# Finding the strain along [11-20] under uniaxial stress that sets the transverse strain of CdHgSeS (P3m1)

Task: find the strain along [11-20] under uniaxial stress at which CdHgSeS (P3m1) has a transverse strain of −0.226 %, within 0.050 %. The runs use PET-OMat-S in UPET. Runs are possible only at -1.5, -0.75, +0.75 and +1.5 %.

The calculation at +1.5 % comes first. It gives −0.513 %. The result is too low. Recall that a crystal that is stretched in one direction usually shrinks across it. We therefore try +0.75 % and get −0.255 %. This meets the target −0.226 %. No further runs are needed.